# Finding the pressure that sets the density of ZnTe (zinc blende)

The density of ZnTe (zinc blende) should come to 5.796 g/cm³, give or take 0.010 g/cm³. We vary the pressure and compute the density with PBEsol in Quantum ESPRESSO. We can only run the calculations at 0, 0.5, 1, 1.5 and 2 GPa.

First run: 0 GPa, giving 5.747 g/cm³.
So far the result is too low. We know that pressure raises the density. This points to 0.5 GPa, which gives 5.797 g/cm³.
The value is close enough. The search ends after two runs.
Exactly 5.796 g/cm³ would need about 0.490 GPa, by interpolation between runs.